Task: find which of 10 crystals of space group C2 has a band gap of 8.968 eV, within 0.200 eV. The band gap is calculated for one candidate at a time, with PBE0@PBE in GPAW. All geometries come from a prior relaxation with PBEsol. The search starts from the known mean atomic mass of each crystal, listed here.

```
candidate   mean atomic mass (u)
Sn2CO6                        38
Cd4P6ICl                      66
MgIn2Se2S2                    68
Li4SiCS6                      22
MgAl2Se2S2                    43
K2Hg3Sn2S8                    78
MgGa2Se2S2                    55
Si2CO6                        18
Al3In2As5                     69
Si3GeO8                       24
```

Earlier results for crystals of space group C2 show that a higher mean atomic mass mostly goes with a smaller band gap. This guides the choice. The first run is on Sn2CO6. It gives 3.670 eV. Too low, so we look for a lower mean atomic mass. Si2CO6 has 18 u. It gives 9.017 eV. This is the crystal in question, and the search is done.